This search asks at which share of Se replaced by S Se (P3_121) reaches a density of 4.398 g/cm³, within 0.200 g/cm³. VASP with PBE+D3(BJ) supplies the values. Only the settings 0, 33.3, 50, 91.7 and 100 % are available for a run, and the search stays within them.

At 50 %, the first calculation yields 3.820 g/cm³. The value is too low, but one run cannot tell us the direction. So we try 33.3 % and obtain 4.403 g/cm³. This lies within the tolerance, so the search stops after two runs. An interpolation between the runs places exactly 4.398 g/cm³ at about 33.44 %.